Which of these 15 crystals that contain platinum has a density of 10.3 g/cm³, give or take 0.3 g/cm³? We go through them one by one, computing the density with PET-MAD-S 1.6 in UPET 0.3.1. Here is the mean atomic mass for each candidate, known before we start:

| candidate | mean atomic mass (u) |
|---|---|
| Pt7Sn (Fm-3m) | 185.53 |
| NiPtGe2 (Pmn2_1) | 99.76 |
| TiPtSi (Pnma) | 90.34 |
| CoPtO2 (R-3m) | 71.50 |
| PtGe4 (P4/nbm) | 97.12 |
| PtSn3S8 (R-3m) | 67.31 |
| CuPt (R-3m) | 129.31 |
| PtSn2 (fluorite) | 144.17 |
| PtIrSi2 (Pmn2_1) | 110.87 |
| PtGe4 (Ccce) | 97.12 |
| Cu2PtRh (P4mm) | 106.27 |
| PtSi (P2_13) | 111.58 |
| PtIrSi2 (Pmc2_1) | 110.87 |
| AlAuPt10AsP (Pmm2) | 162.90 |
| PtRu2W (Heusler) | 145.26 |

Among earlier results for crystals that contain platinum, those with a higher mean atomic mass mostly have a higher density, so that is what guides the choice here.

First up is PtIrSi2 (Pmn2_1), which gives 12.6 g/cm³. The result is too high, so a crystal with a lower mean atomic mass comes next: TiPtSi, with a mean atomic mass of 90.34 u. It gives 10.1 g/cm³. So this is the crystal we were looking for.